The aim is to find the biaxial strain in the (10-10) plane at which MgTe (NiAs type) has a maximum zone-centre phonon frequency without LO shift of 296 cm⁻¹, within 1 cm⁻¹. The runs were made with PBEsol in VASP 6.6.1. For this question the available settings are -2, -1, 0, +1 and +2 %. No other values can be computed.

The search starts at 0 %, with a result of 306 cm⁻¹. With the result too high and only one point so far, a second run at −2 % is needed. It yields 318 cm⁻¹. Following a straight line through the last two runs, the target lies near +1.7 %. The next run uses +2 %, the nearest setting, and gives 296 cm⁻¹. The target, 296 cm⁻¹, is reached within the tolerance, so the search ends.

All runs from the preceding steps appear in the table below, kept in the order in which they were made.

| strain (%) | max. phonon at Γ, no LO shift (cm⁻¹) |
|---|---|
| 0 | 306 |
| −2 | 318 |
| 2 | 296 |